**Screening crystals of two elements for a specified mean nearest-neighbour distance**

Calculations with PBEsol in Quantum ESPRESSO 7.5 were used to find, among 11 crystals of two elements, one whose mean nearest-neighbour distance is 1.7132 Å, within 0.0300 Å. One candidate was calculated at a time. Known values of the mean atomic mass for all candidates are listed below.

```
candidate       mean atomic mass (u)
Co2Ni (Cm)                        59
Mn8Cr (I4/mmm)                    55
Ga2Cu (P4/mmm)                    68
BeF2 (rutile)                     16
SiS2 (C2)                         31
AuPd (P4/mmm)                    152
W3Mo5 (C2)                       129
AgPb (P4/mmm)                    158
NbAl3 (I4/mmm)                    43
Ni7Pd (P2/m)                      65
Nb3Al (Pm-3n)                     76
```

In the search, use was made of earlier results for crystals of two elements, which show that a larger mean nearest-neighbour distance is mostly found together with a higher mean atomic mass.

The first calculation was done for Ni7Pd and gave a mean nearest-neighbour distance of 2.4444 Å.

To bring the result down, BeF2 was taken next, as its mean atomic mass of 16 u is lower. It gave 1.7028 Å.

This crystal is therefore the one that was looked for, and the search was ended there.